To find a crystal among 14 crystals that contain arsenic with an effective electron mass of 0.703 mₑ, within 0.020 mₑ, the candidates were calculated one by one with WC, using FLEUR. These calculations were based on structures that had earlier been relaxed with PBEsol. The band gap of each candidate was already known from earlier calculations and is listed below.

| candidate | structure | band gap (eV) |
|---|---|---|
| GaAs | zinc blende | 0.35 |
| Ca2AsCl | R-3m | 1.23 |
| AlGa2As2P | I-4m2 | 1.22 |
| ScAlAs2 | P3m1 | 1.46 |
| Al2AsP | P-4m2 | 1.11 |
| Al3Sb2As | P3m1 | 0.38 |
| CaZn2As2 | P-3m1 | 0.42 |
| Ga2AsP | P-4m2 | 1.00 |
| Al2SbAs | P-4m2 | 0.64 |
| Al5As3P2 | R3m | 1.20 |
| Al3As2P | P3m1 | 1.25 |
| BAs | zinc blende | 1.10 |
| Al2AsP | R3m | 1.26 |
| Al3AsP2 | P3m1 | 1.22 |

Earlier results for crystals that contain arsenic showed that those with a larger band gap mostly had a larger effective electron mass, and this guided the choice of candidates.

Starting with Al2AsP (R3m), the effective electron mass was found to be 0.312 mₑ.

To bring the value up, the search moved to a larger band gap: ScAlAs2, with 1.46 eV, gave 0.713 mₑ.

This crystal therefore matched the target of 0.703 mₑ, and the search was complete after two runs.